Exercise: which of 10 crystals of three elements has a band gap of 1.33 eV, within 0.20 eV? The band gap is calculated one candidate at a time with PBE in the unnamed code. The table lists the formation energy of every candidate, taken from earlier calculations.

```
candidate  structure  formation energy (eV/atom)
Rb2PtF6        P-3m1                     -2.1649
Al3NiRu2        Pmmm                     -0.7078
ZrHfO4         P-4m2                     -3.3956
BeAl2O4       P2_1/m                     -2.8810
Cr3TeO8           Pm                     -1.5316
In6SbAs5          Pm                     -0.2090
K2PdBr4       P4/mmm                     -1.2662
Ni6Sn2P        P-62m                     -0.2798
NiPtSn2        P-3m1                     -0.4272
Al5AsP4         Imm2                     -0.6042
```

In earlier results for crystals of three elements, crystals with a higher formation energy mostly have a smaller band gap. This rule, which applies to crystals of three elements, directs the search.

1. Start with NiPtSn2. The result is 0.00 eV.
2. This is too low, so a crystal with a lower formation energy is tried next: K2PdBr4, whose formation energy is -1.2662 eV/atom. It gives 1.20 eV.

This crystal is the one sought, and the search ends.